**Screening crystals of space group P2/m that contain carbon by lattice parameter b**

We search among 10 crystals of space group P2/m that contain carbon for one with a lattice parameter b of 2.7542 Å within 0.0200 Å, computing one candidate at a time with PBE in VASP. The candidates and their known mean atomic mass are:

| candidate | mean atomic mass (u) |
|---|---|
| TiTaC2 | 63 |
| CaGa2C2 | 41 |
| MgHgB4C4 | 32 |
| Nb2Mo2CN3 | 54 |
| V11MnB6C2 | 35 |
| Zr4Hf4SiCN6 | 75 |
| MgZnB4C4 | 18 |
| HfTaC2 | 96 |
| ZrTaC2 | 74 |
| Ta5NbV2C8 | 75 |

Among crystals of space group P2/m that contain carbon, a higher mean atomic mass mostly goes with a larger lattice parameter b, according to earlier results. We use this to pick the next candidate.

The search opens with Ta5NbV2C8. Its lattice parameter b is 3.1315 Å. Since the result is too high, we go to a lower mean atomic mass: MgHgB4C4, at 32 u, gives 2.7432 Å. This crystal matches the target of 2.7542 Å, and the search stops after two runs.